## Finding the biaxial strain in the (110) plane that gives Ag3Au5 (I4/mmm) a desired volume per atom

We next determine the biaxial strain in the (110) plane that gives Ag3Au5 (I4/mmm) a volume per atom of 17.78 Å³, within 0.01 Å³, through a series of PBE calculations in SIESTA 5.4.2. Runs are available at -1, 0, +1 and +2 % and at no other settings.

The first run, at -1 %, gives 17.70 Å³. The value so far is too low. Since stretching a crystal usually gives it more volume, the next run moved to 0 %, which gave 17.78 Å³. This is within the tolerance of the target value, so the search ends here after two runs.